Here we look for the strain along [010] under uniaxial stress at which the minimum direct gap of ScTaO4 (Cmc2_1) equals 4.26 eV, within 0.02 eV, based on r2SCAN calculations in VASP. Runs are available only at the following settings: -1.5, 0, +1.5 and +3 %.

The search starts at 0 %, which gives 4.10 eV. The result falls short of the target. A second run at −1.5 % is needed to see which way to go, and it gives 4.25 eV. That is within the tolerance of the target, so the search ends after two runs in total.